This study searches 10 films with (010) faces for an ionisation energy of 4.7 eV within 0.1 eV. Each candidate is evaluated in turn with PBE as implemented in GPAW 26.7.0. The candidates are listed below together with their band gap, as obtained in earlier calculations.

```
candidate         crystal structure    film  band gap (eV)
ZrWN2O2(010)                     Pc  10.2 Å            2.1
BiSb3Te4Se2(010)                 Cm   4.2 Å            1.6
HfTiS4(010)                      Pc  18.6 Å            0.7
MgZnO2(010)                  Pmc2_1   5.7 Å            2.3
LiAg3Br4(010)                  C2/m   8.2 Å            2.0
SnPb2SeS2(010)                   Cm   6.4 Å            0.7
GaAlSb2(010)                     Cm   8.8 Å            0.8
MgGeN2(010)                  Pna2_1   6.7 Å            2.0
Al2GaSb3(010)                  Imm2  13.2 Å            0.6
ZnHg2Te3(010)                  Imm2   6.9 Å            1.0
```

The choice of candidates is guided by the observation, from earlier results for films with (010) faces, that a larger band gap tends to coincide with a higher ionisation energy.

For the first candidate, HfTiS4(010), the calculated ionisation energy is 6.0 eV. The result is above the target, so Al2GaSb3(010), with a smaller band gap of 0.6 eV, is calculated next and gives 4.7 eV. Agreement with 4.7 eV is achieved within the tolerance, identifying this crystal as the one sought.